Which of 10 crystals of three elements reaches a formation energy of -0.653 eV/atom, within 0.100 eV/atom? Candidates are calculated one after another with optB88-vdW in SIESTA 5.4.2. The candidates, with their known mean atomic mass:

\begin{tabular}{lrr}
\hline
candidate & structure & mean atomic mass (u) \\
\hline
In2Ag3Au3 & Pmm2 & 143 \\
Nb3W3C5 & Cm & 81 \\
Ge3Sn3N8 & Imm2 & 49 \\
WMoSe4 & Cc & 99 \\
ZrHfS4 & P2/m & 66 \\
LiAlO2 & P4\_12\_12 & 16 \\
ScIn3O6 & R3 & 49 \\
Bi4Te5Se & R-3m & 155 \\
La2PN & P4/mmm & 81 \\
BaSnO3 & cubic perovskite & 61 \\
\hline
\end{tabular}

Earlier results for crystals of three elements show that those with a higher mean atomic mass mostly have a higher formation energy. This guides the choice of the next candidate.

In2Ag3Au3 is calculated first and gives 0.023 eV/atom.

The result is above target. Next is WMoSe4, with a lower mean atomic mass of 99 u, giving -0.589 eV/atom.

The target is met within the tolerance, and this crystal ends the search.